The biaxial strain in the (100) plane required for a set minimum direct gap in CsLuS2O8 (C2/m)

The task is to determine the biaxial strain in the (100) plane that brings the minimum direct gap of CsLuS2O8 (C2/m) to 5.60 eV, allowing a deviation of 0.01 eV. Each run is a PBE+D3 calculation in GPAW 26.7.0. These calculations start from structures relaxed with PBE. Consider only 0, +0.5, +1 and +1.5 %, since runs at any other setting are not possible here.

Start with 0 %. The result is 5.66 eV.
At the outermost setting the value is too high. The remaining candidates all lie on one side, and the next is +1 %. This run gives 5.60 eV.
Since this agrees with the target 5.60 eV within the tolerance, the search stops here.